Which of the crystals that contain potassium reaches the wanted minimum direct gap?

Among 15 crystals that contain potassium, we look for a minimum direct gap of 3.171 eV within 0.200 eV, running HSE06@PBE calculations in GPAW for one candidate at a time. The crystal structures come from an earlier relaxation with PBEsol.

We already know the mean atomic mass of all candidates, as the following table shows.

```
candidate  structure  mean atomic mass (u)
K4BeAs2         R-3m                 45.04
KPt2S3          R-3m                 87.57
K2LiAs      P6_3/mmc                 40.01
KInS2           R-3m                 54.51
K2NaAs      P6_3/mmc                 44.03
RbK2Cl3       I4/mmm                 45.00
KNa2AgO2        I4mm                 37.49
KAg2SbTe4      I-42m                110.87
KO          P6_3/mmc                 27.55
KInP2O7           C2                 29.81
KYZr2O6       P4/mmm                 40.64
KSeCN           Pbcm                 36.02
K2SnCl6       P2_1/c                 45.51
KNaF2           R-3m                 25.02
KLiTa2O6          R3                 50.39
```

The choice follows a trend from earlier results for crystals that contain potassium: where the mean atomic mass is higher, the minimum direct gap is mostly smaller. Our first calculation, for KLiTa2O6, yields a minimum direct gap of 4.675 eV. The last value lies above the target, so the next candidate needs a higher mean atomic mass. We choose KInS2 (54.51 u), which gives 3.126 eV. This is the crystal in question, and the search ends after two runs.